The task is to find the thickness of a film with (110) faces at which AlN (zinc blende) has a band gap of 3.56 eV, give or take 0.06 eV. We use PBE0@PBE in GPAW 26.7.0 and try one setting after another. The structures used here were not relaxed with the same method but had been relaxed beforehand with PBE. Only 4.7, 7.8, 10.9 and 14 Å are available as settings for the runs, and any answer must be chosen from among them.

To get started, we calculate at 7.8 Å and obtain 4.24 eV. This is too high, but from a single run we cannot yet tell which way to go, so we make a second run at 14 Å. It gives 4.63 eV.

The last step went the wrong way, so the next run is at 4.7 Å, on the other side. It gives 3.53 eV. That result is close enough to the target, 3.56 eV, and the search ends after three runs.